The aim is to identify, among 8 crystals of space group Aea2, a crystal whose volume per atom is 21.70 Å³ within 0.50 Å³. Calculations with PET-OMAD-S in UPET 0.3.1 are performed on one candidate at a time. Each candidate's mean atomic mass has been determined previously and is shown below.

```
candidate,mean atomic mass (u)
WBi2O6,78
AuSn2Sb2,136
In2Ag2Au,128
WSb2O6,58
Ag2AuPd2,125
Si2CN4,18
WSb2S6,69
WSb2Se6,100
```

Among crystals of space group Aea2, previous calculations indicate that a higher mean atomic mass generally accompanies a larger volume per atom. The search is directed accordingly. The search begins with Ag2AuPd2, for which the calculation gives 17.57 Å³. Since the value falls short of the target, the search turns to a crystal with a higher mean atomic mass, namely AuSn2Sb2 (136 u). The result is 25.37 Å³. Joining the last two results by a straight line indicates a mean atomic mass of roughly 131 u for the target. The nearest remaining candidate is In2Ag2Au (128 u), which gives 20.57 Å³. The search ended without a match. The results obtained and the rule that guided the search indicate that the sought crystal would have a mean atomic mass between 128 u and 136 u, yet none of the remaining candidates falls within that range. The closest result was that of In2Ag2Au, at 20.57 Å³.